In this search, the setting that changes is the strain along [100] under uniaxial stress, and the goal is a uniaxial stress of -5.05 GPa for Nb2O5 (Cmmm), within 0.60 GPa. All runs use WC in SIESTA 5.4.2. Only the following settings can be computed: -2.4, -1.2, +1.2 and +2.4 %.

We begin at -1.2 %, which gives -2.69 GPa. With the current result too high, physics offers a clear hint: more stretching needs more tensile stress. Following that hint, the search moves to -2.4 %, which gives -5.44 GPa.

This result is within the tolerance, which brings the search to an end. If we interpolate between the runs, the setting for exactly -5.05 GPa comes out at about -2.23 %.